At which biaxial strain in the (001) plane does the density of WSi2 (I4/mmm) reach 9.94 g/cm³, within 0.03 g/cm³? Calculations with PBE in CP2K 2026.2 should answer this. Calculations can be done at -3.6, -2.4, -1.2 and 0 % and at no other setting.

We start at 0 % and get 9.75 g/cm³. So far the result is too low. We know that stretching a crystal usually lowers its density. That points to -2.4 %, which gives 10.14 g/cm³. A linear estimate from the last two points puts the target near -1.2 %. We run the closest available setting, -1.2 %, and get 9.94 g/cm³. That is within the tolerance, so the search stops here.

Here are the runs from this text, listed in order.

```
strain (%)  density (g/cm³)
0                      9.75
-2.4                  10.14
-1.2                   9.94
```